This part of the data set asks at which share of Zn replaced by Cd the formation energy of MgZn2O3 (Cm) reaches −1.66 eV/atom, within 0.02 eV/atom. The answer comes from calculations with PBE in VASP 6.6.1. The data set contains runs for 0, 25, 50, 75 and 100 %, and for no other settings.

The first run, at 0 %, gives −1.85 eV/atom. The search started at one end of the available settings. That first value is too low, so the remaining candidates all lie on one side, and 50 % comes next. Its result is −1.69 eV/atom. That moved toward the target without reaching it. Going further, to 75 %, gives −1.61 eV/atom. The search ends without a match. Of the available settings, 50 % and 75 % are neighbours, and their results fall on either side of −1.66 eV/atom. Neither lies within the tolerance. The nearer one is 50 %, at −1.69 eV/atom. Interpolating linearly between them gives about 59 % for the target.